At which biaxial strain in the (10-10) plane does the mean nearest-neighbour distance of HgSe (P3_121) come to 2.5177 Å, to within 0.0007 Å? Calculations with r2SCAN+D3(BJ) in VASP are used to find out. Runs are limited to 0, +1.5, +3 and +4.5 %.

A first calculation at 0 % yields 2.5273 Å. Run 1 was made at an extreme setting. Its result exceeds the target, which leaves the settings on one side as the only candidates. +1.5 % follows and yields 2.5234 Å. A linear estimate from the last two points puts the target near +3.7 %. The run at +3 %, the closest available setting, gives 2.5200 Å. A straight line through the last two points meets the target at about +4.0 %, so the next run is at +4.5 %, the nearest available setting. It gives 2.5163 Å. Of the available settings, +3 % and +4.5 % are neighbours whose results lie on either side of the target of 2.5177 Å, both outside the tolerance. +4.5 % gives the closest value, 2.5163 Å. The target would be reached at about +3.9 % on a straight line between the two results.

A complete list of the runs, in order of execution, follows.

| strain (%) | mean nearest-neighbour distance (Å) |
|---|---|
| 0 | 2.5273 |
| 1.5 | 2.5234 |
| 3 | 2.5200 |
| 4.5 | 2.5163 |